**Finding a target net spin moment per atom among films that contain magnesium**

Goal: among 8 films that contain magnesium, find one with a net spin moment per atom of 0.18 μB within 0.03 μB. Each candidate is calculated in turn with PBEsol using the unnamed code. From earlier calculations, each candidate has a known mean nearest-neighbour distance:

```json
[
  {"candidate": "TmMg3(111)", "crystal structure": "Cu3Au type", "film": "5.4 Å", "mean nearest-neighbour distance (Å)": 3.2092},
  {"candidate": "La2MgMnO6(11-20)", "crystal structure": "R-3", "film": "5.5 Å", "mean nearest-neighbour distance (Å)": 1.9503},
  {"candidate": "Mg4VO5(001)", "crystal structure": "I4/m", "film": "8.5 Å", "mean nearest-neighbour distance (Å)": 2.0983},
  {"candidate": "MgCo2(10-10)", "crystal structure": "P6_3/mmc", "film": "8.2 Å", "mean nearest-neighbour distance (Å)": 2.4337},
  {"candidate": "GdMgGa(10-10)", "crystal structure": "P-62m", "film": "6.3 Å", "mean nearest-neighbour distance (Å)": 2.8228},
  {"candidate": "MgZnCuO3(11-20)", "crystal structure": "P3m1", "film": "9.6 Å", "mean nearest-neighbour distance (Å)": 1.8977},
  {"candidate": "Mg3Fe3Cl2F10(100)", "crystal structure": "–", "film": "10 Å, Cl at the surface", "mean nearest-neighbour distance (Å)": 2.0512},
  {"candidate": "MgZn2CuO4(110)", "crystal structure": "–", "film": "8 Å, Mg at the surface", "mean nearest-neighbour distance (Å)": 1.9282}
]
```

Among films that contain magnesium, earlier results show that a larger mean nearest-neighbour distance mostly goes with a larger net spin moment per atom, and the choice follows this.

The first candidate is MgZn2CuO4(110), and its net spin moment per atom comes out as 0.12 μB.

Below target, so the search moves to a larger mean nearest-neighbour distance: Mg3Fe3Cl2F10(100) at 2.0512 Å gives 0.67 μB.

Linear estimate: a mean nearest-neighbour distance near 1.9416 Å. The closest remaining candidate is La2MgMnO6(11-20) at 1.9503 Å, which yields 0.30 μB.

No untried candidate has a mean nearest-neighbour distance between 1.9282 Å and 1.9503 Å, which is where the results so far and the search rule place the wanted crystal. The search therefore stops here. Of all results, the one for MgZn2CuO4(110) came closest, with 0.12 μB.